### Adjusting the pressure to set the mean nearest-neighbour distance of GaInSb2 (R3m)

The question here is which pressure brings the mean nearest-neighbour distance of GaInSb2 (R3m) to 2.642 Å within 0.003 Å, and we address it with r2SCAN in the unnamed code. Only the settings 0, 1, 2 and 4 GPa were available for the calculations, and any answer must be drawn from them.

At 0 GPa, the initial run gives 2.705 Å.
The value so far was too high. Because pressure usually brings the atoms closer together, the next run used 2 GPa, which gave 2.671 Å.
The straight line through the two latest points crosses the target at about 3.7 GPa, and the nearest available setting, 4 GPa, yields 2.642 Å.
The result falls within the tolerance, which ends the search after three runs.

All of these runs are collected in the following table in the order in which they were carried out.

| pressure (GPa) | mean nearest-neighbour distance (Å) |
|---|---|
| 0 | 2.705 |
| 2 | 2.671 |
| 4 | 2.642 |